The question considered here is the share of Si replaced by Ge at which Si (Ia-3) attains a lattice parameter a of 6.71 Å, with a tolerance of 0.02 Å. Calculations with PBE, carried out in VASP, are used to answer it. Calculations are available only at 0, 25, 50, 75 and 100 %.

At 0 %, the starting point, the calculation gives 6.66 Å. A value that is too low at the very edge of the range leaves only one direction open. Accordingly, 50 % is tried next, with a result of 6.84 Å. A linear estimate from the last two runs places the target at about 14 %. The run is made at 25 %, the nearest available setting, and gives 6.74 Å. The target of 6.71 Å lies between the results for 0 % and 25 %, which are neighbouring settings, but neither result is within the tolerance. The closer of the two is 25 %, with 6.74 Å. Linear interpolation between the two results reaches the target at about 16 %.

The table below summarises every run described above, in the sequence in which it was performed.

\begin{tabular}{lr}
\hline
share replaced (\%) & a (Å) \\
\hline
0 & 6.66 \\
50 & 6.84 \\
25 & 6.74 \\
\hline
\end{tabular}